Target mean nearest-neighbour distance of PtS (rock salt): search over share of S replaced by Se

The share of S replaced by Se at which the mean nearest-neighbour distance of PtS (rock salt) comes to 2.537 Å, within 0.006 Å, is sought. Calculations were performed with r2SCAN in VASP. No settings other than 0, 25, 50, 75 and 100 % were considered in the calculations.

The search is started at 0 %, where 2.509 Å is obtained. A value that was too low was obtained in the first run, which used one of the two extreme settings. The remaining candidates all lay on one side, and 25 % was taken next. The result was 2.541 Å. The deviation from the target is within the tolerance. The search was therefore closed.